## Finding a crystal of the desired density among crystals of three elements

The search covered 12 crystals of three elements, and the aim was a density of 3.81 g/cm³, within 0.20 g/cm³. The density was obtained for each candidate in turn with PBE+D3(BJ) in VASP 6.6.1.

The values of the mean atomic mass, known in advance for each candidate, are collected below.

| candidate | mean atomic mass (u) |
|---|---|
| AlB2P3 (P3m1) | 23.6 |
| Ta4SeS (P4mm) | 139.1 |
| Sn3Se5S (P3m1) | 87.0 |
| Ti2SeS2 (P-3m1) | 47.8 |
| AlBiO3 (R3c) | 56.8 |
| ZrHfS4 (P2_1/m) | 66.3 |
| NbTeSe (P3m1) | 99.8 |
| CdSbSe3 (C2/m) | 94.2 |
| BeIBr (Ima2) | 71.9 |
| MgGeN2 (P3m1) | 31.2 |
| TaBiSe4 (P2/m) | 117.6 |
| LiH2N (P-42_1m) | 5.7 |

The selection was guided by earlier results for crystals of three elements, in which the density was mostly higher where the mean atomic mass was higher.

A first calculation, for NbTeSe, gave a density of 7.22 g/cm³.

Too high a value led to AlBiO3, whose mean atomic mass of 56.8 u was lower. The calculation gave 8.51 g/cm³.

With AlBiO3, the search moved away from the target, contrary to the rule of thumb. The mean atomic mass clearly did not account for everything, and the search continued. As the value was above the target, LiH2N was calculated next, having a lower mean atomic mass, 5.7 u. It gave 1.37 g/cm³.

A straight line through the last two results put the target at a mean atomic mass of about 23.2 u. Of the candidates left, AlB2P3 came nearest, at 23.6 u, and it gave 2.57 g/cm³.

A straight line through the two most recent results met the target at a mean atomic mass of about 42.1 u. Since Ti2SeS2 came nearest with 47.8 u, it was taken next and gave 3.61 g/cm³.

This result met the target of 3.81 g/cm³ within the tolerance, so the crystal sought had been identified after five runs.